## Adjusting the biaxial strain in the (10-10) plane to reach a required mean nearest-neighbour distance of SiO2 (P6_3/mmc)

The aim is to find the biaxial strain in the (10-10) plane that brings the mean nearest-neighbour distance of SiO2 (P6_3/mmc) to 1.594 Å, with a tolerance of 0.001 Å. Runs were done with BKS in LAMMPS. Only a fixed set of settings can be used for the runs, namely -1.6, -0.8, 0, +0.8 and +1.6 %.

Starting at 0 %, the result is 1.604 Å. The value so far is too high. Since stretching a crystal usually moves its atoms apart, the next run uses -0.8 %, which gives 1.599 Å.

The linear estimate based on the last two points is about -1.60 %. Since -1.6 % is the nearest setting that can be used, it was run next and yields 1.594 Å. That lies within the tolerance, and no further runs were needed.